## Searching among films with (101) faces that contain oxygen for a chosen ionisation energy

Using the unnamed code with r2SCAN, we calculate the ionisation energy of 12 films with (101) faces that contain oxygen one at a time, until one reaches 7.231 eV within 0.100 eV.

Earlier calculations provide the band gap of every candidate, which we collect here.

| candidate | crystal structure | film | band gap (eV) |
|---|---|---|---|
| BeO(101) | P4_2/mnm | 9.3 Å | 6.235 |
| TiO2(101) | I4_1/amd | 3.5 Å | 3.512 |
| ZrO2(101) | P4_2/nmc | 5.9 Å | 4.119 |
| SiO2(101) | rutile | 9.0 Å | 4.979 |
| CO2(101) | P4_12_12 | 9.9 Å | 5.482 |
| Bi2TeO2(101) | I4/mmm | 3.8 Å | 1.088 |
| BiVO4(101) | I4_1/a | 4.7 Å | 3.487 |
| ZrSO(101) | P4/nmm | 9.3 Å | 1.662 |
| LaClO(101) | P4/nmm | 14.2 Å | 4.471 |
| HfGeO4(101) | I4_1/a | 4.4 Å | 4.146 |
| GeO2(101) | P4_12_12 | 4.1 Å | 4.347 |
| ScVO4(101) | I4_1/a | 8.8 Å | 3.028 |

In earlier results for films with (101) faces that contain oxygen, crystals whose band gap is larger mostly have an ionisation energy that is higher. This gives us a reasonable order in which to try the candidates.

We start the search with BeO(101) and obtain 7.494 eV. This is too high, so we turn to a crystal with a smaller band gap: SiO2(101), whose band gap is 4.979 eV. It gives 7.251 eV. This crystal is the one we were looking for, so the search ends here.